# Finding the pressure at which Sr2NbWO6 (P4/m) reaches a given mean nearest-neighbour distance

Sr2NbWO6 (P4/m): which pressure gives a mean nearest-neighbour distance of 2.1186 Å, to within 0.0030 Å? Calculations with r2SCAN in VASP should answer this. Possible settings for the runs: 0, 4, 8 and 12 GPa only.

At 0 GPa the result is 2.1571 Å.

As the value is too high and pressure usually brings the atoms closer together, the search moves to 4 GPa. This gives 2.1369 Å.

From a linear estimate the target lies at about 7.6 GPa. The run at 8 GPa, as near as is available, gives 2.1204 Å.

This is close enough to 2.1186 Å, so the search ends here, after three runs.